A screen of crystals that contain copper by effective electron mass

The candidates are 14 crystals that contain copper, and the target is an effective electron mass of 1.024 mₑ, within 0.030 mₑ. Calculations with mBJ in VASP treat them one at a time. Geometries come from a separate, earlier relaxation with PBE.

For each candidate, the band gap is known from earlier calculations and appears in the following table.

| candidate | structure | band gap (eV) |
|---|---|---|
| NaCuH2S2 | Pccm | 2.74 |
| ScInCu2O4 | P2/m | 1.45 |
| MgCuF3 | P2/m | 2.24 |
| Cu2PbO2 | I4_1/amd | 0.81 |
| GaInCu2O4 | P-3m1 | 0.65 |
| CuBiO2 | P3m1 | 1.01 |
| CuAgCl2 | P4/mmm | 1.17 |
| AlGa2Cu3O6 | C2/m | 1.44 |
| LiCuHgI4 | P222 | 0.97 |
| AlGaCu2O4 | C2/m | 1.59 |
| AlInCu2O4 | C2/m | 1.07 |
| SrCuF3 | P2/m | 2.99 |
| ScGaCu2O4 | P-3m1 | 1.23 |
| K2CuSb | Cmcm | 1.76 |

Earlier results show a trend among crystals that contain copper: the band gap and the effective electron mass mostly rise together, so a larger band gap points to a larger effective electron mass. The candidates are chosen accordingly. The search opens with AlGaCu2O4, at 0.615 mₑ. Since the result falls short of the target, the next choice is K2CuSb, whose band gap of 1.76 eV is larger. It yields 0.502 mₑ. The result for K2CuSb moved away from the target, against the rule of thumb, so the band gap is not all that matters. The search continues. A value that is too low calls for a larger band gap, so MgCuF3, whose band gap is 2.24 eV, is calculated next, giving 1.012 mₑ. This crystal is the one sought, which ends the search after three runs.